The electronic permittivity of crystals of three elements: a search for a set value

We search among 8 crystals of three elements for one with an electronic permittivity of 17.41. A difference of 0.10 is allowed. Each candidate is calculated in turn with PBE in the unnamed plane-wave code. The minimum direct gap of every candidate is known from earlier calculations. Here they are.

```
candidate,minimum direct gap (eV)
HfSi5N8 (I-4),3.345
SnSiO4 (I4_1/amd),1.959
NaAlO2 (R-3m),4.764
LiHF2 (R-3m),8.253
SrSb2O6 (P-31m),3.112
ZrPtSn (half-Heusler),1.595
Na3TaSe4 (I-43m),1.645
SrCa2F6 (I4/mmm),7.068
```

We choose the next candidate with a rule from earlier results. For crystals of three elements, the electronic permittivity is mostly lower when the minimum direct gap is larger. We start with SrSb2O6. The result is 3.52. This is too low. So we pick a crystal with a smaller minimum direct gap: ZrPtSn, with 1.595 eV. It gives 17.44. With this crystal the search is complete.